**Which share of In replaced by Ga yields the wanted band gap for ScIn3O6 (R3)**

Task: find the share of In replaced by Ga at which the band gap of ScIn3O6 (R3) reaches 3.246 eV, within 0.100 eV. Calculations with LDA in Quantum ESPRESSO answer this. The available settings are 0, 33.3, 66.7 and 100 %, and nothing in between can be run.

The first run, at 0 %, gives 2.251 eV.

Run one took an extreme setting and fell short. Settings on one side are all that is left. Trying 33.3 % gives 2.555 eV.

Right direction, too short a step. Moving on to 100 % gives 3.575 eV.

The last two results, joined by a straight line, point to about 78 %. At 66.7 %, the closest setting, the value is 2.985 eV.

The search ends without a match. Between the neighbouring settings 66.7 % and 100 % the target of 3.246 eV is crossed, yet both results miss the tolerance. 66.7 % comes closest, at 2.985 eV. Linear interpolation puts the target near 81 %.